At which thickness of a film with (11-20) faces does the mean nearest-neighbour distance of MgO (wurtzite) reach 1.934 Å, within 0.002 Å? Calculations with r2SCAN in the unnamed plane-wave code answer this. Results can be obtained at 6.6, 9.9, 13.2 and 16.5 Å only.

A first calculation at 6.6 Å yields 1.916 Å.

At the extreme setting of the first run, the value is too low. This leaves settings on one side only. The search moves to 9.9 Å. It gives 1.934 Å.

This is within the tolerance of the target. The search ends with two runs in total.